# Setting the entropy at 298 K of Na2S (antifluorite) through the share of Na replaced by K

For Na2S (antifluorite), the share of Na replaced by K is sought at which the entropy at 298 K equals 32.55 J/(K·mol of atoms) within a tolerance of 0.40 J/(K·mol of atoms). The calculations use PET-OMAD-S in UPET 0.3.1. At settings other than 0, 62.5, 87.5 and 100 %, no runs could be done.

The calculation at 62.5 % serves as a starting point and gives 38.08 J/(K·mol of atoms). The value lies above the target. To establish the direction of change, a further run is made at 0 %, which yields 32.52 J/(K·mol of atoms). This result is close enough to the target of 32.55 J/(K·mol of atoms), so the search stops here, after two runs in total.